## Setting the density of GaCuO2 (R-3m) by adjusting the pressure

The target is a density of 6.815 g/cm³ for GaCuO2 (R-3m), with a tolerance of 0.030 g/cm³, and the setting to be varied is the pressure. The calculations are done with LDA in GPAW. For this question, the available settings are 0, 5, 10, 15 and 20 GPa. Runs at any setting in between cannot be made.

The first calculation, at 0 GPa, gives 6.364 g/cm³. So far the value is too low. Since pressure raises the density, the next setting should lie on the side that corrects this, and 5 GPa was chosen. It gave 6.531 g/cm³. Drawing a straight line through the last two runs places the target near 13.5 GPa. The closest setting that can be used is 15 GPa, and there the result is 6.828 g/cm³. With this result the target of 6.815 g/cm³ is met within the tolerance, and the search ends.